Which of the crystals that contain gallium meets the estimated Vickers hardness requirement

We calculate the estimated Vickers hardness of 13 crystals that contain gallium one by one with MACE-MPA-0 in MACE 0.3.16 until one lands within 0.20 GPa of 5.09 GPa. Earlier calculations give the formation energy of each candidate, as listed below.

```
candidate,formation energy (eV/atom)
AlGa3Sb3As (Amm2),-0.21
AlGa5In2As8 (Cm),-0.32
AlGa4InN6 (Cm),-0.57
AlGa2InSb4 (Pmm2),-0.15
Al2GaSbP2 (P3m1),-0.35
Al2GaB3P6 (P3m1),-0.18
GaB3Sb3P (R3m),0.22
AlGa2InSb4 (Cm),-0.15
Ga5SbAs2P2 (R3m),-0.31
Al2Ga4As3P3 (P1),-0.45
GaIn5As3P3 (Cm),-0.26
GaBPN (P3m1),-0.31
AlGaIn2Sb2As2 (Fmm2),-0.20
```

Among crystals that contain gallium, those with a higher formation energy mostly have a lower estimated Vickers hardness, according to earlier results. We use this to choose the next candidate.

First, AlGa4InN6 yields 14.15 GPa.

That is too high, so the next candidate has a higher formation energy: AlGa2InSb4 (Cm), at -0.15 eV/atom. It gives 3.54 GPa.

The linear estimate from the last two results points to a formation energy near -0.21 eV/atom. We take AlGa3Sb3As (-0.21 eV/atom), the nearest of those left, and get 3.93 GPa.

A straight line through the last two results puts the target at a formation energy of about -0.39 eV/atom. The closest remaining candidate is Al2GaSbP2, at -0.35 eV/atom, and it gives 5.19 GPa.

That value meets the target, which identifies this crystal and ends the search.